Screening crystals that contain strontium for a given formation energy

Which of these 11 crystals that contain strontium has a formation energy of -0.677 eV/atom, within 0.100 eV/atom? We calculate the formation energy with PBE in SIESTA 5.4.2, one candidate at a time. Before starting, it helps to look at what is already known. The volume per atom of each candidate has been calculated before and is given below.

```
candidate             structure  volume per atom (Å³)
Sr3CrN3                  P6_3/m                  19.8
Sr2CuWSe6                 Fm-3m                  25.8
BaSrTi2O6                  Pmm2                  12.8
SrGaCu2                    R-3m                  21.3
Sr3ZrSn2O9                 Cmmm                  14.3
Sr2CuWO6                  Fm-3m                  12.9
SrSnO3         cubic perovskite                  14.1
BaSrZr2O6                P4/mmm                  14.9
Sr2CuWS6                  Fm-3m                  22.0
Sr4ZrHf2SnO12              P2/m                  14.1
SrLi4Te2Br2              P4/mmm                  30.4
```

Earlier results for crystals that contain strontium suggest a trend: a larger volume per atom usually comes with a higher formation energy. The choice of candidates follows this trend.

We start with Sr2CuWS6. Its formation energy is -0.953 eV/atom.

We fell short, so next comes Sr2CuWSe6, whose volume per atom of 25.8 Å³ is larger. Its result is -0.714 eV/atom.

This result agrees with -0.677 eV/atom within the tolerance, and the search ends with this crystal after two runs.